Finding the pressure that gives KLuS2 (R-3m) a chosen lattice parameter a

For KLuS2 (R-3m), the lattice parameter a is to reach 3.892 Å, within 0.002 Å. The pressure needed for this is found with PBEsol calculations in SIESTA. Runs are available only at 0, 0.5, 1 and 2 GPa.

A first run is made at 0 GPa. The result is 3.914 Å. The next run uses 0.5 GPa and gives 3.902 Å. This choice follows from the last result, which was too high, and from the fact that pressure usually shortens the lattice parameters.

A linear estimate from the last two runs puts the target near 0.92 GPa. The closest available setting is 1 GPa, which gives 3.891 Å. That is within the tolerance, so no further run is needed.